The question was at which biaxial strain in the (001) plane the strain normal to the plane of Al2CuAg2 (Immm) came to 0.816 %, within 0.070 %. This was answered by PBE calculations in VASP. Settings available for the runs: -1, -0.5, +0.5 and +1 %. Nothing in between could be run.

Started at +1 %. Result: -0.656 %.

Since the value was too low and a crystal that is stretched in a plane usually gets thinner across it, the setting was moved to +0.5 %. That run gave -0.334 %.

A linear estimate placed the target at about -1.29 %. The run was made at -1 % instead, as the nearest possible setting, and gave 0.768 %.

This result was close enough to the target of 0.816 %, within the tolerance, and the search was finished.

All runs described above are listed below in the order they were made.

```
strain (%)	normal strain (%)
1	-0.656
0.5	-0.334
-1	0.768
```